## Matching a target Debye temperature among crystals that contain titanium

Which of 9 crystals that contain titanium had a Debye temperature of 502.3 K, to within 10.0 K, was determined by calculating one candidate at a time with PET-OMat-S in UPET 0.3.1.

The known values of mean atomic mass for the candidates were:

```
candidate   structure  mean atomic mass (u)
Ti3VWC5           R3m                  43.8
TiTaSi          P-62m                  85.6
ZrTi3Si4           Pm                  43.4
TiVMoC2           R3m                  43.8
TiGa2Ag       Heusler                  73.8
TiAlWMo          P4mm                  88.7
Ti3NbSi4         Pmm2                  43.6
Ti2NbMoSi8       Pmm2                  42.4
ZrTiSi3Ge          C2                  49.3
```

For crystals that contain titanium, earlier results showed that the Debye temperature was mostly lower where the mean atomic mass was higher. The search made use of this.

Calculation began with TiAlWMo, whose Debye temperature came out at 385.1 K. Since the value was below the target, the search moved to a lower mean atomic mass with TiTaSi, at 85.6 u, which gave 430.6 K. The value lay below the target. TiGa2Ag, with a lower mean atomic mass of 73.8 u, was calculated next and gave 197.3 K. The result for TiGa2Ag moved away from the target, against the rule of thumb, so the mean atomic mass was not all that counted. The search went on. A result that low called for a lower mean atomic mass. The next candidate, Ti2NbMoSi8, with a mean atomic mass of 42.4 u, gave 506.9 K. This was the crystal that had been looked for, and the search ended.